The target for Pt8Si5Ge3 (Pm) is a density of 12.94 g/cm³, within 0.01 g/cm³. The setting to find is the strain along [100] under uniaxial stress, and PET-OMAD-S calculations in UPET 0.3.1 are used for it. Keep in mind that runs are restricted to -1, 0, +1 and +2 %.

The search begins at 0 %, with a result of 12.97 g/cm³.

We are too high at the moment. Since stretching a crystal usually lowers its density, +1 % is the sensible next step. It comes out at 12.94 g/cm³.

Good enough. The search is finished.